### Finding the pressure that gives H3C4S3N (P2_1/c) a target lattice parameter b

The aim here is to find the pressure at which H3C4S3N (P2_1/c) has a lattice parameter b of 9.993 Å, within 0.010 Å, using HSE06+D3 calculations in VASP. Only the settings 0, 0.5, 1 and 2 GPa are available for runs in this workflow.

At 1 GPa, the initial run yields 9.829 Å. Because pressure usually shortens the lattice parameters and the current value is too low, the workflow selects 0.5 GPa as the next setting. It returns 9.901 Å. Drawing a straight line through the two most recent points suggests about -0.14 GPa. The closest setting that can be used is 0 GPa, yielding 9.997 Å. This meets the target of 9.993 Å within the tolerance, which concludes the search.

The table below lists every run described above, in the order in which it was carried out.

| pressure (GPa) | b (Å) |
|---|---|
| 1 | 9.829 |
| 0.5 | 9.901 |
| 0 | 9.997 |